Using PET-MAD-S 1.6 in UPET, we search for the strain along [010] under uniaxial stress at which the volume per atom of Ga3In3SbAs5 (Cm) lies within 0.010 Å³ of 26.492 Å³. In this exercise the calculations can be carried out only at the settings 0, +0.75, +1.5 and +2.25 %, so the answer must be chosen from among these values.

Our first run is made at +0.75 %, and it gives 26.579 Å³. So far the value is too high. Since stretching a crystal usually gives it more volume, the next setting should lie on the side that corrects this, and we therefore try 0 %, which gives 26.486 Å³. This falls within the tolerance, and with it the search ends after two runs in all. By interpolation between the runs, the exact target of 26.492 Å³ corresponds to about +0.048 %.